A crystal with a chosen surface energy from among films that contain phosphorus

We search 12 films that contain phosphorus for one with a surface energy of 0.72 J/m² (to within 0.07 J/m²), calculating candidates one by one with r2SCAN in GPAW.

We start from the mean nearest-neighbour distance of the candidates, as found in earlier calculations.

| candidate | crystal structure | film | mean nearest-neighbour distance (Å) |
|---|---|---|---|
| AlTlAsP(11-20) | P3m1 | 12.3 Å | 2.4541 |
| InP(11-20) | wurtzite | 6.2 Å | 2.5253 |
| In2AsP(11-20) | R3m | 8.4 Å | 2.5542 |
| GaP(110) | zinc blende | 5.8 Å | 2.3490 |
| AlP(10-10) | wurtzite | 16.7 Å | 2.3398 |
| MoP(11-20) | WC type | 9.6 Å | 2.4194 |
| CdGeP2(110) | I-42d | 8.1 Å | 2.3553 |
| B3AsP2(11-20) | P3m1 | 8.1 Å | 1.9453 |
| Cd2PCl(11-20) | P3m1 | 4.3 Å | 2.4642 |
| NbP(110) | I4_1md | 7.1 Å | 2.4597 |
| Al3As2P(010) | Imm2 | 11.9 Å | 2.3910 |
| BP(110) | zinc blende | 6.4 Å | 1.9132 |

Earlier results for films that contain phosphorus show that those with a larger mean nearest-neighbour distance mostly have a lower surface energy, which guides our choice among them.

1. Starting with B3AsP2(11-20), we obtain a surface energy of 1.85 J/m².
2. The value is above the target. The next candidate should have a larger mean nearest-neighbour distance. AlP(10-10) has 2.3398 Å, and it gives 0.91 J/m².
3. By a linear estimate the target lies at a mean nearest-neighbour distance of about 2.4195 Å. MoP(11-20) (2.4194 Å) is the nearest candidate left and gives 2.57 J/m².
4. The result for MoP(11-20) moved away from the target, against the rule of thumb, so the mean nearest-neighbour distance is not all that counts. We continue the search. To bring the value down, the search moves to a larger mean nearest-neighbour distance and takes In2AsP(11-20) (2.5542 Å), which gives 0.62 J/m².
5. A straight line through the last two results puts the target at a mean nearest-neighbour distance of about 2.5473 Å. The closest remaining candidate is InP(11-20) (2.5253 Å), which gives 0.70 J/m².

This is the crystal we were after, which completes the search.